Problem: find the biaxial strain in the (001) plane at which the mean nearest-neighbour distance of AlGa3AsP3 (Cm) reaches 2.4007 Å within 0.0010 Å. The mean nearest-neighbour distance is calculated with PBE in VASP. Runs can be performed at 0, +0.8, +1.6 and +2.4 %, and at no other setting.

At 0 % the calculation yields 2.3935 Å.

The current result is too low, and stretching a crystal usually moves its atoms apart. The search therefore moves to +1.6 %. Result: 2.4072 Å.

Assuming a straight line through the last two results, the target lies near +0.84 %. The run is made at the closest available setting, +0.8 %, and gives 2.4004 Å.

The deviation from 2.4007 Å is within the tolerance. The search is complete after three runs.